**Selecting one of the crystals with the half-Heusler structure by its bulk modulus**

The search looks among 12 crystals with the half-Heusler structure for one with a bulk modulus of 134.0 GPa, within 5.0 GPa. Each candidate is calculated in turn with PBEsol in SIESTA 5.4.2.

For each candidate, the formation energy was calculated earlier. These values appear below.

| candidate | formation energy (eV/atom) |
|---|---|
| HfPtSi | -1.03 |
| TiPtSi | -0.97 |
| HfAlPd | -0.47 |
| InNiSn | -0.16 |
| TiPtGe | -0.86 |
| VCoSi | -0.59 |
| ZrPtSi | -1.06 |
| MgAuSn | -0.41 |
| TaFeSb | -0.26 |
| InAuSn | -0.15 |
| HfCoSi | -0.61 |
| ZrAlAu | -0.55 |

Among crystals with the half-Heusler structure, a higher formation energy mostly goes with a lower bulk modulus, according to earlier results. The search made use of this.

First, InNiSn is tried. It gives a bulk modulus of 97.3 GPa. The value is too low. The search moves to a lower formation energy. HfAlPd, with -0.47 eV/atom, gives 129.6 GPa. This crystal is the one sought. The search needed two runs in total.